Which of the crystals that contain selenium has the wanted band gap

Problem: which of the 12 crystals that contain selenium has a band gap of 0.903 eV, to within 0.080 eV? The band gap is calculated with WC in Elk, one candidate at a time. Before these calculations, the structures were relaxed with PBEsol.

Known values of mean atomic mass for the candidates:

```
candidate             mean atomic mass (u)
MgHgSe2 (R3m)                           96
Zn4Se3S (Pm)                            66
MgZn3Se4 (P3m1)                         67
NiTeSe (P3m1)                           88
Hg4Se3S (Pm)                           134
NiSe (P4_2/mmc)                         69
Na2MgSe2 (P-4m2)                        46
Y2SeO2 (P-3m1)                          58
ZrSeO (half-Heusler)                    62
GaTlTeSe (P4mm)                        120
CdHgSeS (Pmm2)                         106
YTlSe2 (R-3m)                          113
```

We are guided by earlier results for crystals that contain selenium: where the mean atomic mass is higher, the band gap is mostly smaller.

The calculation for GaTlTeSe, taken first, gives 0.000 eV. The result is too low, so a crystal with a lower mean atomic mass comes next: NiTeSe, with a mean atomic mass of 88 u. It gives 0.000 eV. Too low. We therefore take Y2SeO2, whose mean atomic mass is lower (58 u), and obtain 2.034 eV. Linearly, the target corresponds to a mean atomic mass of about 75 u. Among the remaining crystals, NiSe, with 69 u, is nearest. It gives 0.000 eV. Below target, so the next candidate has a lower mean atomic mass. This is ZrSeO, at 62 u, giving 0.887 eV. This crystal therefore meets the requirement, which ends the search.